**Finding a suitable band gap among crystals of space group P3**

This page records a search among 10 crystals of space group P3 for a band gap of 6.0 eV (tolerance 0.2 eV). Each candidate was calculated individually with PBEsol as implemented in VASP.

The table below lists the mean atomic mass of each candidate, which is already known.

```
candidate     mean atomic mass (u)
Li6Si2SnF18                  20.68
SrLi2MgAsPO8                 25.69
ZrHf4Ta5Si6                 117.40
TaNbVN3                      61.14
SiGePb2O8                    53.59
Si6GeSn3C2                   51.77
Hf3GeO8                      61.34
CaLi2MgAsPO8                 22.30
Ta3Nb3CN2                    95.73
Li6SiSn2F18                  24.04
```

In earlier results for crystals of space group P3, crystals with a higher mean atomic mass have mostly shown a smaller band gap. This observation is used to choose among the candidates.

Starting with ZrHf4Ta5Si6, the result is 0.0 eV.

As the result falls short of the target, the search moves to a lower mean atomic mass. The next candidate, SrLi2MgAsPO8 (25.69 u), yields 4.3 eV.

To raise the result, a candidate with a lower mean atomic mass is needed. Li6Si2SnF18, at 20.68 u, gives 6.0 eV.

Since the value is within the tolerance, this crystal is identified as the one sought, and no further candidates need to be examined.